The aim is to find which of 12 crystals of space group Amm2 that contain silver has a maximum zone-centre phonon frequency without LO shift of 323 cm⁻¹, within 20 cm⁻¹. The maximum zone-centre phonon frequency without LO shift is calculated with MACE-MPA-0 in MACE, one candidate at a time. The table lists each candidate together with its mean atomic mass, which is already known.

| candidate | mean atomic mass (u) |
|---|---|
| In2Ag8AuSb | 117.61 |
| Ag3Au3Sn2 | 143.99 |
| Na12In2CuAgO8 | 33.54 |
| Al2Ni2CuAg | 57.13 |
| In3Ni5AgAu7 | 132.79 |
| CoAgC2 | 47.71 |
| Co2Cu3AgSn2 | 81.72 |
| In2Ni2CuAg | 86.41 |
| Ag2AuSn | 132.85 |
| Ni3Ag3Sn2 | 92.14 |
| Ni2Cu3AgSn2 | 81.66 |
| La2Ag3Pt3 | 148.33 |

For crystals of space group Amm2 that contain silver, earlier results show a general trend: where the mean atomic mass is higher, the maximum zone-centre phonon frequency without LO shift is mostly lower. This trend guides the choice. The first candidate is Ag2AuSn, whose maximum zone-centre phonon frequency without LO shift comes out as 126 cm⁻¹. The result lies below the target, so the search turns to Ni3Ag3Sn2, whose mean atomic mass of 92.14 u is lower. Its calculated value is 186 cm⁻¹. Because the last result is too low, the search moves to a crystal with a lower mean atomic mass, namely Al2Ni2CuAg (57.13 u). The result is 355 cm⁻¹. The value exceeds the target. The next choice is Ni2Cu3AgSn2, which has a higher mean atomic mass of 81.66 u, and the calculation gives 197 cm⁻¹. The search ended without a match. Judging from the results so far and the rule that guided the search, the sought crystal should have a mean atomic mass between 57.13 u and 81.66 u, but none of the untried candidates falls in that range. The closest result, 355 cm⁻¹, belonged to Al2Ni2CuAg.